The aim is to find the pressure at which HfSiC2 (P3m1) has a volume per atom of 12.875 Å³, to within 0.020 Å³. Runs are made with PET-OMAD-S in UPET 0.3.1. The available settings are 0, 2, 4 and 6 GPa. Runs at other values are not possible.

Starting at 4 GPa, the value comes out as 12.742 Å³. Current value: too low. Because pressure lowers the volume per atom, the search moves toward 2 GPa. Result: 12.883 Å³. That is close enough to the target 12.875 Å³, and the search ends after two runs.